### Finding the share of Si replaced by Ge that gives SiO2 (P6_3/mmc) a chosen band gap

For SiO2 (P6_3/mmc), the question is which share of Si replaced by Ge gives a band gap of 5.21 eV, with a tolerance of 0.30 eV. The runs use PBEsol+D3(BJ) in SIESTA. Structural relaxation was done beforehand with PBE, a different method from that of the calculations themselves. Calculations are available only at 0, 25, 50, 75 and 100 %.

The first run, at 75 %, gives 2.51 eV. This is below the target. One run does not show which way to go, so a second run is made at 25 %. It gives 4.31 eV. The direction was right, but the step was too short. A run at 0 %, further along, gives 5.92 eV. Since 0 % and 25 % are neighbouring settings whose results bracket the target of 5.21 eV, and neither is within the tolerance, no setting fits. The best available is 0 %, giving 5.92 eV. Joining the two results by a straight line suggests about 11 %.